Which of 9 crystals of space group Amm2 that contain fluorine has a net spin moment per atom of 0.20 μB, within 0.02 μB? To find out, the net spin moment per atom is calculated with PBE+U in VASP 6.6.1, one candidate at a time.

For every candidate, the volume per atom is known from previous calculations, as the following table shows.

| candidate | volume per atom (Å³) |
|---|---|
| V5CrO9F3 | 11.11 |
| V7FeO12F4 | 11.08 |
| V8Mn2O15F5 | 11.05 |
| V5MnO9F3 | 11.38 |
| NaV6O15F | 11.50 |
| V7MnO12F4 | 11.31 |
| V8Cr2O15F5 | 11.09 |
| K4FeCu3F12 | 14.31 |
| Na4FeCu3F12 | 13.46 |

For crystals of space group Amm2 that contain fluorine, previous calculations show that those with a larger volume per atom usually have a smaller net spin moment per atom, and the search makes use of this trend.

1. The first candidate is V7FeO12F4, and its net spin moment per atom comes out at 0.62 μB.
2. Since the value is above the target, the search moves to a crystal with a larger volume per atom, namely Na4FeCu3F12 (13.46 Å³), which gives 0.20 μB.

At 0.20 μB, Na4FeCu3F12 hits the target, and it took two runs to find it.